The aim is to find the pressure at which TiAlSb2O6 (Pmm2) has a mean nearest-neighbour distance of 1.9153 Å, to within 0.0007 Å. The runs use PET-OMat-S in UPET. Only a fixed set of settings can be run here: 0, 2.5, 5 and 7.5 GPa.

A first run at 7.5 GPa comes out at 1.9115 Å.

We are too low at the moment. Since pressure usually brings the atoms closer together, 5 GPa is the sensible next step. It comes out at 1.9156 Å. Close enough to the target of 1.9153 Å. The search ends after two runs.